At which share of Si replaced by Ge does the onset of strong absorption of MoSi2 (P6_222) reach 1.53 eV, within 0.02 eV? Calculations with r2SCAN (shifted to the HSE06 gap) in VASP 6.6.1 answer this. Results can be obtained at 0, 33.3, 50 and 83.3 % only.

The first run is at 50 % and gives 1.46 eV. This is below the target. To learn which way to go, a second run is made at 83.3 %. It gives 1.23 eV. A straight line through the last two runs reaches the target near 40 %. The nearest available setting is 33.3 %, which gives 1.52 eV. This matches the target of 1.53 eV within the tolerance. The search stops here.